The aim is to find, among 11 crystals that contain sulfur, one whose density equals 5.50 g/cm³ within 0.10 g/cm³. Candidates are calculated one at a time with SevenNet-l3i5, using SevenNet 0.13.0.

The mean atomic mass of each candidate is already known and is listed below.

```
candidate	structure	mean atomic mass (u)
Zr3HfS8	I-42m	59.05
CsLuS2	R-3m	93.00
ZnPb3S4	Pm-3m	101.90
LaCeTa2SeS	P4mm	125.33
TiSnS4	Imma	49.14
ZrHf3S8	P-42m	73.60
HgSO4	Pmn2_1	49.44
LaTiSO2	P4/mmm	50.17
InAgS2	Aem2	71.70
Ti2SO3	Amm2	29.30
ZnCu2GeSe2S2	Pmn2_1	60.90
```

Earlier results for crystals that contain sulfur link a higher mean atomic mass to a higher density in most cases, and the candidates are chosen accordingly.

For InAgS2, the first candidate, the density comes out as 4.67 g/cm³. To raise the result, we select CsLuS2, with a higher mean atomic mass of 93.00 u. Its value is 5.48 g/cm³. It is the crystal that was looked for, and the search ends here.